The aim is to find, among 10 crystals of space group P3m1, one with a longitudinal speed of sound of 3.627 km/s to within 0.100 km/s. Candidates are calculated one after another using PET-OMat-S in UPET.

Known from earlier calculations, the volume per atom of the candidates is as follows.

| candidate | volume per atom (Å³) |
|---|---|
| CdSnPbS3 | 24.23 |
| Ta2W3MoN6 | 12.32 |
| AlIn2Sb3 | 34.33 |
| NbCr2Al2MoC2 | 12.72 |
| Mg3CdO4 | 13.37 |
| Zr3HfAl2C2 | 17.22 |
| Al3NiPt | 15.10 |
| TaCrMo4N6 | 9.97 |
| InBSbN | 17.81 |
| Si5Sn | 22.68 |

Earlier results for crystals of space group P3m1 show that those with a larger volume per atom mostly have a lower longitudinal speed of sound, and this guides the choice.

Calculation begins with InBSbN, which gives 4.697 km/s.

A larger volume per atom is needed after this high result, and CdSnPbS3, at 24.23 Å³, is calculated next, giving 3.717 km/s.

That crystal meets the target of 3.627 km/s, and the search stops here.